Using FLEUR with LDA, the search determines the strain along [1-100] under uniaxial stress at which the minimum direct gap of InSe (R3m) equals 0.31 eV, within a tolerance of 0.01 eV. These calculations start from structures relaxed in a preceding step with HSE06+D3. Calculations are limited to a fixed set of settings, namely -3, -2, -1 and 0 %.

At 0 %, the starting point, the result is 0.26 eV. With the starting setting at the edge of what is available and its result below the target, the search can only proceed in one direction. It moves to -2 %, where the calculation returns 0.37 eV.

From the last two points, a linear estimate places the target at roughly -0.9 %. The run at -1 %, the closest setting on offer, returns 0.31 eV. This meets the target within the allowed tolerance, and the search ends with three runs in total.

All of these runs are collected in the following table, in the sequence in which they were carried out.

| strain (%) | minimum direct gap (eV) |
|---|---|
| 0 | 0.26 |
| -2 | 0.37 |
| -1 | 0.31 |